Biaxial strain in the (010) plane as a means of fixing the mean nearest-neighbour distance of CaZn2Cu3 (Cmmm)

The question is at which biaxial strain in the (010) plane the mean nearest-neighbour distance of CaZn2Cu3 (Cmmm) comes to 2.606 Å to within 0.002 Å. It is answered by calculations with PBE in Quantum ESPRESSO. The available settings are limited to -3, -2, -1 and 0 %, and each run uses one of these.

An initial run at 0 % returns 2.618 Å. The current result is too high. It is known that stretching a crystal usually moves its atoms apart, so the search moves to -2 %, where the value is 2.595 Å.

Estimate (straight line through the last two runs): about -1.0 %. Next run at -1 %, nearest available. Result: 2.607 Å. The value is within the tolerance, which ends the search after three runs.